The task is to find which of 9 sheets that contain selenium has a maximum atomic spin moment of 1.8 μB, within 0.1 μB. The maximum atomic spin moment is calculated for one candidate at a time with PW91 in FLEUR. Prior to these calculations, all structures had been relaxed using PBE.

The density of states near the Fermi level of each candidate is known from earlier calculations and is listed below.

```
candidate  DOS within 0.2 eV of the Fermi level (states/eV per atom)
ReW2SeS5                                                        0.48
CoNiTeSe                                                        0.94
HfVSe2S2                                                        0.44
ZrVSe4                                                          0.50
Hf2VSe6                                                         0.53
CoCuTeSe                                                        0.86
VSnSe4                                                          0.50
VSn2Se6                                                         0.49
VSe2                                                            0.50
```

For sheets that contain selenium, previous results indicate that the maximum atomic spin moment is mostly larger when the density of states near the Fermi level is higher. This is used to order the candidates.

1. The search began with ZrVSe4. Its maximum atomic spin moment came out as 1.2 μB.
2. The value lies below the target. The next calculation was for CoCuTeSe, which has a higher density of states near the Fermi level (0.86 states/eV per atom), and the result was 1.8 μB.

This identifies the crystal in question, and no further candidates were examined.